The task is to identify which of 13 point defects in crystals that contain selenium reaches a change in volume per atom of -5.606 % within 0.100 %. Calculations with PET-OMat-S+D3(BJ) in UPET 0.3.1 treat one candidate at a time.

The table below lists the distance to the site's neighbours of every candidate, taken from earlier calculations.

<table>
<tr><th>candidate</th><th>crystal structure</th><th>defect</th><th>mean distance to neighbours (Å)</th></tr>
<tr><td>ZrSnSe2S2</td><td>Pm</td><td>As-doped, cell of 24 atoms</td><td>2.7633</td></tr>
<tr><td>Zn2TeSe</td><td>P2</td><td>P-doped, cell of 24 atoms</td><td>2.3270</td></tr>
<tr><td>Ga3In5Se5S3</td><td>Cm</td><td>20% Cd</td><td>2.6002</td></tr>
<tr><td>W4Te3Se5</td><td>P3m1</td><td>Nb-doped, cell of 36 atoms</td><td>2.6641</td></tr>
<tr><td>ZrSnSe3S</td><td>Cm</td><td>Hf-doped, cell of 36 atoms</td><td>2.6326</td></tr>
<tr><td>Ga3InSe3S</td><td>P3m1</td><td>As-doped, cell of 32 atoms</td><td>2.4270</td></tr>
<tr><td>Ga3InTeSe3</td><td>P3m1</td><td>16.7% Bi</td><td>2.8175</td></tr>
<tr><td>ZrSnSeS3</td><td>P3m1</td><td>In-doped, cell of 24 atoms</td><td>2.6240</td></tr>
<tr><td>GaIn3Se2S2</td><td>R3m</td><td>As-doped, cell of 32 atoms</td><td>2.5923</td></tr>
<tr><td>Zn2SeS</td><td>R3m</td><td>Cl-doped, cell of 32 atoms</td><td>2.5971</td></tr>
<tr><td>GaInSe2</td><td>P-3m1</td><td>25% Fe, −1.2% biaxial strain in the (0001) plane</td><td>2.2863</td></tr>
<tr><td>Mg3Te2Se</td><td>Imm2</td><td>Li-doped, cell of 30 atoms</td><td>2.6387</td></tr>
<tr><td>Ga3InTe2Se2</td><td>P3m1</td><td>P-doped, cell of 32 atoms</td><td>2.3952</td></tr>
</table>

Within point defects in crystals that contain selenium, earlier results link a larger distance to the site's neighbours to a larger change in volume per atom in most cases. The candidates are chosen accordingly.

1. First, P-doped Ga3InTe2Se2 is calculated, giving a change in volume per atom of -1.362 %.
2. To bring the value down, the next candidate is GaInSe2 with 25% Fe, with a smaller distance to the site's neighbours of 2.2863 Å. Its result is -5.567 %.

This crystal fulfils the condition, which concludes the search.